Among 11 crystals of space group P6_3/mmc, we looked for a band gap of 2.65 eV, within 0.10 eV. The band gap was computed with HSE06 in VASP 6.6.1 for one candidate at a time. We took the structures from earlier relaxations with r2SCAN. The table gives the mean atomic mass, known beforehand for all candidates.

```
candidate  mean atomic mass (u)
MgTe2                      93.2
MgSe2                      60.7
RbNiCl3                    50.1
K3Sb                       59.8
Ba3AgN                    106.8
Ba3LiN                     86.6
AlAgSe2                    73.2
AlAuS2                     72.0
Cu2AuSn3                  113.4
MgS2                       29.5
AlAgS2                     49.7
```

We guided the choice by a trend seen in earlier results for crystals of space group P6_3/mmc. Those with a higher mean atomic mass mostly show a smaller band gap. MgTe2 was calculated first. It gives 0.00 eV. The value is too low. The next candidate, AlAgS2, has a lower mean atomic mass of 49.7 u and gives 2.60 eV. This is the crystal that was sought.